A hunt through crystals of four elements for a given effective hole mass

Which of 11 crystals of four elements has an effective hole mass of 0.489 mₑ, within 0.090 mₑ? We calculate the effective hole mass of one candidate at a time with SCAN in GPAW. The structures come from an earlier relaxation with PBEsol. From earlier calculations, the band gap of each candidate is known. The values are as follows.

```
candidate    structure  band gap (eV)
ZrHfGe2O8        I-4m2            4.9
ZnCdHgTe3         P3m1            0.3
Al2BAs2P          P3m1            0.9
ZrTiGe2O6         P4mm            1.8
AlGa2InS6           R3            1.4
Zn4TeSeS2         P3m1            0.7
HfTiPb2O6         P4mm            2.1
RbKSn2O3          R-3m            1.2
Ga2In4As3P3         Cm            0.6
RbKPtCl6         F-43m            2.3
BeCdSeS           P3m1            1.5
```

For crystals of four elements, earlier results link the two properties: where the band gap is larger, the effective hole mass is mostly larger too. That pattern steers the search.

1. RbKPtCl6 goes first, with an effective hole mass of 2.643 mₑ.
2. Since the value lies above the target, we choose ZnCdHgTe3 for its smaller band gap, 0.3 eV. Its result is 0.081 mₑ.
3. The last two results, joined by a straight line, suggest a band gap of about 0.6 eV. Among those left, Ga2In4As3P3 (0.6 eV) fits best. Its result is 0.106 mₑ.
4. The result falls short. The next candidate, RbKSn2O3, has a larger band gap of 1.2 eV and yields 0.220 mₑ.
5. On a straight line, the target sits at a band gap around 2.6 eV. We pick HfTiPb2O6, whose band gap of 2.1 eV comes closest, and obtain 0.524 mₑ.

The result meets the target of 0.489 mₑ, so this crystal is the answer.